At which strain along [110] under uniaxial stress does the mean nearest-neighbour distance of SnC (zinc blende) reach 2.1623 Å, within 0.0004 Å? Calculations with PBEsol+D3(BJ) in GPAW answer this. Only the settings -1.6, -0.8, 0, +0.8 and +1.6 % are available for the runs, so the answer has to be one of these.

A first run is made at +0.8 %, and it gives 2.1634 Å.

The value so far is too high. Since stretching a crystal usually moves its atoms apart, the next setting to try is -0.8 %, which gives 2.1573 Å.

Between -0.8 % and +0.8 % the value passes the target, so 0 % is chosen next. The result is 2.1625 Å.

Since this value lies within the tolerance, no further run is needed.

If we interpolate between the runs, exactly 2.1623 Å corresponds to about -0.031 %.